Which of the crystals that contain antimony has the wanted elastic constant C44

The task is to find, among 9 crystals that contain antimony, a crystal with an elastic constant C44 of 22.8 GPa, to within 0.7 GPa. Each candidate is calculated separately with MACE-MPA-0 in MACE. Before we begin, it helps to see what is known. Earlier calculations give the following mean nearest-neighbour distances for the candidates.

| candidate | structure | mean nearest-neighbour distance (Å) |
|---|---|---|
| In4SbP3 | I-42m | 2.619 |
| In5Sb3AsP | R3m | 2.721 |
| Ga2InBSb4 | P3m1 | 2.562 |
| Ga3InSb4 | R3m | 2.705 |
| Ga4BSb2As3 | R3m | 2.437 |
| AlIn2BSb4 | P-4m2 | 2.623 |
| CoNiSi2Sb2 | R3m | 2.523 |
| Y2Mg3Sb4 | P-43m | 2.965 |
| BaSr3Sb2O | I4mm | 2.928 |

Earlier results for crystals that contain antimony show that those with a larger mean nearest-neighbour distance mostly have a lower elastic constant C44. We use this to guide the choice.

Our first calculation is for CoNiSi2Sb2. The elastic constant C44 is 40.7 GPa. Too high. To bring the value down, we move to a larger mean nearest-neighbour distance. The next candidate is In5Sb3AsP with 2.721 Å, and it gives 15.7 GPa. A straight line through the last two results puts the target at a mean nearest-neighbour distance of about 2.665 Å. Of the crystals left, Ga3InSb4 comes nearest, with 2.705 Å. It gives 19.8 GPa. That is too low, so next we pick a crystal with a smaller mean nearest-neighbour distance: AlIn2BSb4, at 2.623 Å. It gives 24.4 GPa. In all, four runs were made, and none produced the crystal we were after. The rule that steered the search, read together with these results, places the wanted mean nearest-neighbour distance between 2.623 Å and 2.705 Å. No untried candidate has a value there. The closest was AlIn2BSb4, at 24.4 GPa.